At which strain along [001] under uniaxial stress does the mean nearest-neighbour distance of V3Ga (Pm-3n) reach 2.447 Å, within 0.003 Å? We answer this with PBE calculations in VASP. Calculations are available only at 0, +0.75, +1.5 and +2.25 %.

The first run, at 0 %, gives 2.464 Å. An end setting was tried first, and its result exceeded the target. Settings on one side are left, so +0.75 % is run next, yielding 2.455 Å.

The last two results, joined by a straight line, meet the target near +1.42 %. At +1.5 %, the closest available setting, the value is 2.441 Å. No setting meets the target of 2.447 Å. It lies between the results for the neighbours +0.75 % and +1.5 %, both outside tolerance. +1.5 % comes closest, at 2.441 Å, and a straight line between the two gives about +1.18 %.